Which of 12 crystals that contain sulfur has a formation energy of -0.94 eV/atom, within 0.04 eV/atom? The formation energy is calculated with PBEsol in CP2K 2026.2, one candidate at a time. The candidates and their known mean atomic masses are as follows.

| candidate | mean atomic mass (u) |
|---|---|
| Nb2WSnS8 (C2/m) | 62.1 |
| SbAsTe2S (Cm) | 96.8 |
| WS (WC type) | 108.0 |
| NbCr2AlS6 (R3) | 41.6 |
| Ge6Te3Se2S (C2/m) | 84.0 |
| MgZn3S4 (P3m1) | 43.6 |
| Zr3TiS8 (I-42m) | 48.2 |
| TaNb2VS10 (Cm) | 52.7 |
| Bi4SeS (Pc) | 157.8 |
| Ga2S3 (R-3c) | 47.1 |
| TaVS5 (I4mm) | 56.0 |
| CdAgAuSiS4 (I-4) | 71.7 |

The search relies on a trend seen in earlier results for crystals that contain sulfur. Those with a higher mean atomic mass mostly have a higher formation energy.

For a start, WS is taken. Its formation energy is -0.02 eV/atom.

Since the value is too high, MgZn3S4 is chosen next for its lower mean atomic mass, 43.6 u. It gives -0.98 eV/atom.

That matches the target of -0.94 eV/atom, so this is the crystal sought. The search stops here.